The question is which of 11 crystals of space group I4/mmm has an elastic constant C44 of 79.9 GPa, within 2.0 GPa. The elastic constant C44 is calculated for one candidate at a time with EAM in LAMMPS 22 Jul 2025. Here is the mean nearest-neighbour distance for each candidate, taken from earlier calculations:

```
candidate,mean nearest-neighbour distance (Å)
ZrAl3,2.9192
Fe4Ni,2.4455
FeCo4Ni4,2.4976
Fe3Co2,2.4543
CoCu8,2.5397
WMo8,2.7282
TiMo2,2.7493
Ti3Co4,2.5324
W4Mo3,2.7406
CoCu3,2.5440
Ta8Pt,2.8453
```

Earlier results for crystals of space group I4/mmm suggest that a larger mean nearest-neighbour distance usually goes with a lower elastic constant C44, and we use that to guide the choice. I started with Fe3Co2, whose elastic constant C44 comes out as 127.0 GPa. Since the result is too high, I moved to a crystal with a larger mean nearest-neighbour distance, namely W4Mo3 (2.7406 Å), which gives 136.3 GPa. For W4Mo3 the result moved away from the target, which shows that the mean nearest-neighbour distance alone is not a reliable guide. Since the result is too high, I moved to a crystal with a larger mean nearest-neighbour distance, namely ZrAl3 (2.9192 Å), which gives 9.0 GPa. Drawing a straight line through the last two points, the target corresponds to a mean nearest-neighbour distance near 2.8197 Å. The nearest remaining crystal is Ta8Pt (2.8453 Å), which gives 81.6 GPa. With this result the crystal counts as a match for 79.9 GPa, and no further candidates need to be checked.